The share of Al replaced by In at which the longitudinal speed of sound of Al2GaAsP2 (Cm) reaches 5.1 km/s, within 0.1 km/s, is sought. It is determined by calculations with PBEsol in the unnamed plane-wave code. No settings other than 0, 25, 50, 75 and 100 % are available for runs.

Starting at 0 %, the calculation yields 6.4 km/s.
At the outermost setting used in the first run, the value came out too high, which leaves only the settings on one side. Of these, 25 % is taken next and gives 5.9 km/s.
From a straight line through the two latest points, the target is expected at about 65 %. A run at 75 %, the nearest possible setting, gives 5.1 km/s.
With this result inside the tolerance, the search is complete after three runs.